Dependence of the electron affinity of Mg2C (antifluorite) on thickness of a film with (111) faces

Calculations with SCAN in VASP are used to find the thickness of a film with (111) faces at which Mg2C (antifluorite) has an electron affinity of 1.98 eV, within 0.01 eV. Structural relaxation had been carried out separately, with HSE06, prior to these calculations. Runs are possible only at the following settings: 9.4, 12.5, 15.7 and 18.8 Å.

A value of 2.02 eV results from the initial run at 15.7 Å. The value exceeds the target. Since the direction is not known from a single run, a second run is made at 9.4 Å, giving 2.21 eV. The change moved away from the target. The next run is therefore made on the other side, at 18.8 Å, giving 1.97 eV. This is within the tolerance, and the search ends after three runs.